Crystal selection by ionisation energy among films that contain caesium

This search determines which of 13 films that contain caesium reaches an ionisation energy of 3.4 eV within 0.2 eV. The ionisation energy is obtained with r2SCAN in VASP, for one candidate per run. Atomic positions and cell parameters were taken from a preceding PBEsol relaxation.

For each candidate, the band gap from earlier calculations is as follows.

\begin{tabular}{lrrr}
\hline
candidate & crystal structure & film & band gap (eV) \\
\hline
Cs2AgAuCl4(001) & – & 11 Å, Au at the surface & 1.983 \\
CsI(001) & rock salt & 7.6 Å & 4.697 \\
CsRbPt3S4(110) & Fmm2 & 5.5 Å & 0.431 \\
Cs2PtC2(11-20) & P-3m1 & 11.2 Å & 1.175 \\
CsKCl2(110) & – & 9 Å, Cs at the surface & 4.677 \\
CsTlICl(110) & P4mm & 17.1 Å & 3.113 \\
Cs2RbKS6(010) & Cm & 15.3 Å & 1.740 \\
CsAgCl2(001) & – & 11 Å, Ag at the surface & 3.339 \\
CsKS(110) & half-Heusler & 8.2 Å & 2.098 \\
Cs2SnBrCl5(100) & I4mm & 3.7 Å & 3.304 \\
Cs5Sr2Sb3(100) & I4/mmm & 11.7 Å & 0.380 \\
Cs2GeCl6(111) & Fm-3m & 17.7 Å & 2.700 \\
CsHF2(100) & I4/mcm & 12.2 Å & 7.245 \\
\hline
\end{tabular}

Earlier results for films that contain caesium show that those with a larger band gap mostly have a higher ionisation energy. This guides the choice of candidates. Starting with CsAgCl2(001), the calculation yields an ionisation energy of 5.6 eV. The value is too high. Cs2PtC2(11-20), with its smaller band gap of 1.175 eV, is calculated next and yields 1.9 eV. Joining the last two results by a straight line gives a band gap of about 2.052 eV for the target. The closest candidate left is CsKS(110), at 2.098 eV, which yields 3.3 eV. The value lies within the tolerance around the target of 3.4 eV, so this crystal is the one sought.